The aim is to find which of 14 crystals of space group Pmm2 has a formation energy of −0.953 eV/atom, within 0.100 eV/atom, calculating one candidate at a time with r2SCAN in VASP. Listed here is mean nearest-neighbour distance for the candidates, as found in earlier calculations.

| candidate | mean nearest-neighbour distance (Å) |
|---|---|
| BaSrZr2O6 | 2.248 |
| Sc3Al2InN6 | 2.131 |
| Ta2NbMoP4 | 2.500 |
| AlAsPN | 2.082 |
| KLaZr2O6 | 2.191 |
| Zn2Cd2TeSe2S | 2.498 |
| TiTaSi2 | 2.658 |
| Ga2BiSb | 2.693 |
| HgPbTeS | 2.773 |
| ZrHfSiSnO8 | 1.836 |
| BaZr2PbO6 | 2.191 |
| Ag3Pd3Sn2 | 2.826 |
| In12CuAg2Au | 2.788 |
| In3AgSbAsSe2 | 2.673 |

Earlier results for crystals of space group Pmm2 show that those with a larger mean nearest-neighbour distance mostly have a higher formation energy. This guides the choice among the candidates. Starting with Ag3Pd3Sn2, the calculation gives −0.223 eV/atom. Since the result is above the target, TiTaSi2 is chosen next for its smaller mean nearest-neighbour distance of 2.658 Å. Its result is −0.364 eV/atom. Since the result is too high, Ta2NbMoP4 is chosen next for its smaller mean nearest-neighbour distance of 2.500 Å, and it gives −0.943 eV/atom. Here the result is within the tolerance around the target −0.953 eV/atom, so this is the crystal sought.